Among 14 single layers, a crystal with an in-plane Young's modulus of 124.64 N/m within 3.00 N/m is sought. The in-plane Young's modulus is calculated for one candidate at a time, with r2SCAN+rVV10 in the unnamed plane-wave code. The table below lists the mean nearest-neighbour distance of each candidate, taken from earlier calculations.

| candidate | mean nearest-neighbour distance (Å) |
|---|---|
| CrClO | 2.089 |
| MoSe2 | 2.526 |
| MoS2 | 2.403 |
| GeSb2Te2Se2 | 2.850 |
| TiGeO3 | 1.913 |
| Mo3Se2S4 | 2.429 |
| WS2 | 2.406 |
| MoTeSe | 2.598 |
| MgTiO3 | 1.908 |
| GeBi2Te3Se | 2.960 |
| Hf4BrN4Cl3 | 2.289 |
| MoTeS | 2.521 |
| GeBi2Te2Se2 | 2.902 |
| GeSb2Te3Se | 2.907 |

Among single layers, a larger mean nearest-neighbour distance has mostly gone with a lower in-plane Young's modulus in earlier results. The choice of candidate is guided by this. For MoTeS, the first candidate, an in-plane Young's modulus of 108.47 N/m is obtained. As the last value lies below the target, Hf4BrN4Cl3, with a smaller mean nearest-neighbour distance of 2.289 Å, follows. It yields 156.55 N/m. The last two results, joined by a straight line, point to a mean nearest-neighbour distance of about 2.443 Å. The candidate Mo3Se2S4, with 2.429 Å, lies closest and gives 127.07 N/m. The crystal sought is thereby found, and no further candidates are examined.